### Crystals that contain indium with a prescribed band gap

The search covers 14 crystals that contain indium, with a band gap of 0.33 eV, within 0.08 eV, as the aim. One candidate at a time is calculated with revTPSS in VASP 6.6.1. Earlier calculations supply the mean nearest-neighbour distance of the candidates, which the table below collects.

| candidate | mean nearest-neighbour distance (Å) |
|---|---|
| AlInBi2 (R3m) | 2.8019 |
| ScInAg2 (Heusler) | 2.8960 |
| Al2In2AsP3 (Amm2) | 2.4398 |
| GaIn2P3 (P3m1) | 2.4588 |
| ScInO3 (R32) | 2.1166 |
| YGaIn2O6 (R3) | 2.0676 |
| Sc3GaIn4N8 (P3m1) | 2.1012 |
| In3P2N (P3m1) | 2.3701 |
| Li2InPt (F-43m) | 2.7217 |
| Y2AlIn3N6 (Cm) | 2.2101 |
| InBN2 (P3m1) | 1.7084 |
| In4As3P (P-43m) | 2.6076 |
| InSb (rock salt) | 3.0173 |
| GaInSbAs (R3m) | 2.5550 |

Among crystals that contain indium, a larger mean nearest-neighbour distance has mostly come with a smaller band gap in earlier results, which guides the selection. The calculation for YGaIn2O6, taken first, yields 2.12 eV. Too high. Moving to a larger mean nearest-neighbour distance, the next candidate is AlInBi2 (2.8019 Å), which gives 0.00 eV. Drawn through the last two results, a straight line meets the target at a mean nearest-neighbour distance of about 2.6876 Å. Nearest among those left is Li2InPt, at 2.7217 Å. It yields 0.00 eV. Since the result is too low, In4As3P is taken next, with its smaller mean nearest-neighbour distance of 2.6076 Å. It gives 0.00 eV. The result is too low, which points to a smaller mean nearest-neighbour distance. The next candidate is therefore GaIn2P3, with a mean nearest-neighbour distance of 2.4588 Å, and it gives 0.63 eV. The last two results, joined by a straight line, point to a mean nearest-neighbour distance of about 2.5297 Å. Of the remaining crystals, GaInSbAs, with 2.5550 Å, is closest and gives 0.00 eV. After six runs, the search closes without a match. The guiding rule and the data gathered point to a mean nearest-neighbour distance between 2.4588 Å and 2.5550 Å, but none of the remaining candidates lies there. The nearest value obtained was that of GaIn2P3, at 0.63 eV.